This page records a search among 11 crystals of space group Cmmm that contain nitrogen for a shear modulus of 161.03 GPa (tolerance 2.00 GPa). Calculations were done one by one with PBEsol in VASP 6.6.1. I collected the formation energy of the candidates from earlier calculations in this table:

| candidate | formation energy (eV/atom) |
|---|---|
| Sc3AlN4 | -1.8326 |
| Y3AlN4 | -1.5439 |
| Zr4CN | -1.0294 |
| Zr3HfN4 | -1.9765 |
| Sc4AlInN6 | -1.5039 |
| Sc3InN4 | -1.4969 |
| ScAlGa2N4 | -0.9252 |
| Hf4CN | -1.0495 |
| Sc3GaN4 | -1.5678 |
| Sc2AlInN4 | -1.2439 |
| ZrHf3N4 | -1.9818 |

In earlier results for crystals of space group Cmmm that contain nitrogen, the shear modulus is mostly lower when the formation energy is higher. This trend guides the choice.

First candidate: Hf4CN, with 106.44 GPa. Too low. I moved to Sc3AlN4, whose formation energy is lower at -1.8326 eV/atom, and got 159.83 GPa. That matches the target of 161.03 GPa within the tolerance, so this crystal is the one, found after two runs.